Which of 11 crystals of two elements has a bulk modulus of 88.05 GPa, within 0.70 GPa? We calculate the bulk modulus with Tersoff in LAMMPS 22 Jul 2025, one candidate at a time.

The table lists the volume per atom of every candidate, taken from earlier calculations.

| candidate | volume per atom (Å³) |
|---|---|
| Si9Ge (Imm2) | 20.276 |
| SiGe9 (R3m) | 22.347 |
| SiC (I-4m2) | 10.684 |
| SiGe7 (P-43m) | 22.278 |
| Si5Ge9 (R3m) | 21.651 |
| SiGe11 (Cm) | 22.393 |
| Si7Ge5 (P3m1) | 21.065 |
| SiGe (R-3m) | 21.280 |
| Si3Ge5 (Amm2) | 22.998 |
| SiGe9 (I-4m2) | 22.346 |
| Si11Ge (C2) | 20.234 |

Earlier results on crystals of two elements point to a trend: where the volume per atom is larger, the bulk modulus is mostly lower. This trend guides the choice.

The first candidate is SiGe11. It gives 77.46 GPa. That is too low, so we turn to a crystal with a smaller volume per atom: Si5Ge9, with 21.651 Å³. It gives 83.12 GPa. Linear estimate: a volume per atom of about 21.005 Å³. Among the remaining crystals, Si7Ge5 (21.065 Å³) comes nearest, and its result is 88.00 GPa. This crystal meets the requirement, and we end the search.